## Screening crystals that contain silicon for a chosen density

This section searches 14 crystals that contain silicon for a density of 4.838 g/cm³, within 0.300 g/cm³. Each candidate is calculated in turn with PET-OMat-S in UPET 0.3.1. The following table gives the mean atomic mass of each candidate, known beforehand.

```
candidate            mean atomic mass (u)
Mg3AlSi8 (R-3m)                     27.05
SiSn (P-6m2)                        73.40
Co4Mo4SiGe3 (P-43m)                 72.13
HfSi3Ge2C2 (Amm2)                   54.00
Ni2Ir3Si10 (I4/mmm)                 64.99
Na2Al2SiSn (P4mm)                   41.12
Mg6SiGe2 (Immm)                     35.46
Zr2CrSi6 (C222)                     44.77
Mn4FeRh7Si4 (P-43m)                 69.27
Hf6CoNi3Si6 (Cm)                    92.15
ZrTiSi2 (Pmc2_1)                    48.82
Si4GeC3 (P-43m)                     27.63
CrWSi4 (Cmmm)                       58.03
TaW2Si3Ge3 (I4mm)                   94.53
```

For crystals that contain silicon, earlier results link mean atomic mass and density. A higher value of one mostly comes with a higher value of the other. The choice of candidates follows this.

The first run is for HfSi3Ge2C2. It gives 5.367 g/cm³. The target is lower than this. A lower mean atomic mass is needed. ZrTiSi2, with 48.82 u, yields 4.927 g/cm³. This value is close enough to the target. No further crystal is checked.